Finding the share of S replaced by Se that gives BiSCl (Pnma) a chosen band gap

This section asks what share of S replaced by Se brings the band gap of BiSCl (Pnma) to 1.60 eV. A tolerance of 0.01 eV applies, and the calculations use PBE+D3(BJ) in GPAW 26.7.0. Runs can be carried out at 0, 25, 50, 75 and 100 %, and at no other setting.

Starting at 75 %, the calculation returns 1.67 eV. The value so far exceeds the target. To find the direction, a second run is made at 25 %, which gives 1.72 eV. The last step went the wrong way. The next run is therefore at 100 %, on the other side. It gives 1.60 eV. With this value the target is reached within the tolerance. The search is complete.